## Crystals that contain boron: locating a crystal with a chosen minimum direct gap

This search covers 11 crystals that contain boron. We seek a minimum direct gap of 4.111 eV within 0.100 eV. Each candidate is calculated in turn with revPBE in GPAW. Known values of mean nearest-neighbour distance from earlier calculations:

| candidate | mean nearest-neighbour distance (Å) |
|---|---|
| AlBP2 (P3m1) | 2.1050 |
| BSb (zinc blende) | 2.2904 |
| AlBAs2 (P-4m2) | 2.2495 |
| GaBAs2 (P-4m2) | 2.2522 |
| B2SbAs (P3m1) | 2.1484 |
| ScBO3 (R-3c) | 1.5456 |
| B2PN (P3m1) | 1.7074 |
| Al2BN3 (I-4m2) | 1.7847 |
| InBN2 (P3m1) | 1.7201 |
| BPO4 (I-4) | 1.4951 |
| GaBP2 (P3m1) | 2.1071 |

For crystals that contain boron, mean nearest-neighbour distance and minimum direct gap mostly move in opposite directions in earlier results. A larger mean nearest-neighbour distance therefore suggests a smaller minimum direct gap. We start with B2PN. It gives 0.851 eV. Below the target, the search moves to a smaller mean nearest-neighbour distance and takes BPO4 (1.4951 Å). This gives 7.340 eV. The last two results suggest, by a linear estimate, a mean nearest-neighbour distance of about 1.6007 Å. ScBO3 is closest among those left, at 1.5456 Å. It yields 4.141 eV. This is the crystal sought. In total, three runs were made.